Which of 13 point defects in crystals that contain carbon has a change in volume per atom of 2.89 %, within 0.20 %? The change in volume per atom is calculated with PBE in the unnamed code, one candidate at a time. From previous calculations, the distances to the site's neighbours of the candidates are:

```
candidate,crystal structure,defect,mean distance to neighbours (Å)
Si3PbC4,P3m1,"Ga-doped, cell of 32 atoms",2.02
Si3GeSn2C4,P3m1,"B-doped, cell of 40 atoms",2.11
Nb3CN2,Amm2,6.67% V,2.19
Hf3TiC2N2,P4mm,"Se-doped, cell of 32 atoms",2.52
TaNb3C3,R3m,"V-doped, cell of 28 atoms",2.03
LuNi2B2C,I4/mmm,"Ag-doped, cell of 30 atoms",2.27
TaMoCN,P3m1,25% O,2.32
Si3Ge2Sn2C3,R3m,"As-doped, cell of 40 atoms",2.12
Si3Ge3Sn2C2,Cm,"N-doped, cell of 30 atoms",1.82
Nb2AlC,P6_3/mmc,12.5% B,2.22
HfNbAlC,P-6m2,8.33% Zr,2.29
Zr8CN7,C2/m,"S-doped, cell of 32 atoms",2.50
V3Al3C4O4,Pm,25% F,2.06
```

Earlier results for point defects in crystals that contain carbon show that those with a larger distance to the site's neighbours mostly have a larger change in volume per atom. This guides the choice of the next candidate. We start with B-doped Si3GeSn2C4. Its change in volume per atom comes out as 0.65 %. That is below the target, so the next candidate has a larger distance to the site's neighbours: TaMoCN with 25% O, at 2.32 Å. It gives 0.94 %. Since the value lies below the target, we take Se-doped Hf3TiC2N2, whose distance to the site's neighbours is larger at 2.52 Å. Its result is 3.96 %. The linear estimate from the last two results is a distance to the site's neighbours of about 2.45 Å. The closest remaining candidate is S-doped Zr8CN7 (2.50 Å). It gives 2.93 %. So this crystal meets the target 2.89 %, and no further candidates need to be checked.